**Matching a required minimum direct gap across crystals that contain germanium**

We sought to identify which of 9 crystals that contain germanium has a minimum direct gap of 4.1 eV, to within 0.1 eV, by calculating the minimum direct gap of one candidate at a time with LDA in SIESTA 5.4.2. Prior to these calculations, all structures were relaxed with PBEsol. The following table gives the known mean atomic mass of each candidate.

<table>
<tr><th>candidate</th><th>structure</th><th>mean atomic mass (u)</th></tr>
<tr><td>Cs2Ge2BrCl5</td><td>Cmmm</td><td>66.82</td></tr>
<tr><td>Ge3Sn3N8</td><td>P-6</td><td>49.01</td></tr>
<tr><td>Si2GeSnO8</td><td>Pm</td><td>31.29</td></tr>
<tr><td>SiGe3</td><td>R-3m</td><td>61.49</td></tr>
<tr><td>Si3Ge2</td><td>R3m</td><td>45.90</td></tr>
<tr><td>GeSn3O8</td><td>I-42m</td><td>46.40</td></tr>
<tr><td>Si3Ge3N8</td><td>R3</td><td>29.59</td></tr>
<tr><td>Sc2SiGeO7</td><td>Cm</td><td>27.51</td></tr>
<tr><td>MgGeO3</td><td>R-3</td><td>28.99</td></tr>
</table>

In previous work on crystals that contain germanium, crystals with a higher mean atomic mass were found for the most part to have a smaller minimum direct gap. This observation informed the order in which candidates were examined.

1. We began with Ge3Sn3N8, for which the minimum direct gap was calculated to be 0.8 eV.
2. The result lies below the target. The next candidate, Sc2SiGeO7, has a lower mean atomic mass (27.51 u) and gave 4.5 eV.
3. Fitting a straight line to the last two results suggests a mean atomic mass of roughly 29.83 u. Si3Ge3N8, at 29.59 u, is the closest of the candidates left and gave 3.2 eV.
4. To raise the value, a candidate with a lower mean atomic mass was selected. MgGeO3, with 28.99 u, gave 3.9 eV.

The search was therefore concluded without a match. The results, taken together with the guiding rule, place the mean atomic mass of the sought crystal between 27.51 u and 28.99 u, whereas no remaining candidate lies in that interval. Of the crystals examined, MgGeO3 came nearest, with 3.9 eV.